Density of MgAu (CsCl type) as a function of biaxial strain in the (111) plane

At which biaxial strain in the (111) plane does the density of MgAu (CsCl type) reach 10.616 g/cm³, within 0.040 g/cm³? We answer this with PBE calculations in VASP 6.6.1. The calculations can be run at -3, -1.5, 0, +1.5 and +3 % and at no other settings.

Starting at 0 %, the result is 10.194 g/cm³. The current result is too low, and stretching a crystal usually lowers its density. The search therefore moves to −1.5 % and obtains 10.398 g/cm³. A straight line through the two latest runs hits the target near −3.1 %, so the next run is at −3 %. It gives 10.589 g/cm³. This matches the target of 10.616 g/cm³ within tolerance. The search stops after three runs.